What biaxial strain in the (11-20) plane gives TiAl (WC type) the strain normal to the plane we are after

You wanted to know what biaxial strain in the (11-20) plane brings the strain normal to the plane of TiAl (WC type) to -1.64 %, give or take 0.20 %. I ran PET-OMat-S calculations in UPET to find out. We can run at -1.6, -0.8, +0.8 and +1.6 %, but not at anything in between or beyond those.

The first run, at -0.8 %, gave 0.70 %. So far the value had come out too high. As a crystal that is stretched in a plane usually gets thinner across it, the sensible next step was +0.8 %, and that run gave -0.78 %. Fitting a straight line to the last two runs points to about +1.73 %. The run at +1.6 %, as close to that as the settings allow, gave -1.55 %. That falls within the tolerance, so no further runs were needed.